**Ga3AlN4 (Cm): finding the strain along [001] under uniaxial stress for a given volume per atom**

Find the strain along [001] under uniaxial stress that brings the volume per atom of Ga3AlN4 (Cm) to 11.047 Å³ within 0.010 Å³. Calculations use PET-OMAD-S in UPET 0.3.1. Only -2.4, -1.2, 0, +1.2 and +2.4 % may be used as settings for the runs.

Run 1 at 0 %: 11.151 Å³. The current result is too high. Given that stretching a crystal usually gives it more volume, −1.2 % is the sensible next choice, and it yields 11.085 Å³. A linear estimate from the last two runs puts the target near −1.9 %. We take the closest setting, −2.4 %, and obtain 11.020 Å³. The search ends without a match. Settings −2.4 % and −1.2 % sit next to each other and bracket 11.047 Å³, but both miss the tolerance. Of the two, −2.4 % comes closest with 11.020 Å³. Interpolating linearly gives an estimate of about −1.9 % for the target.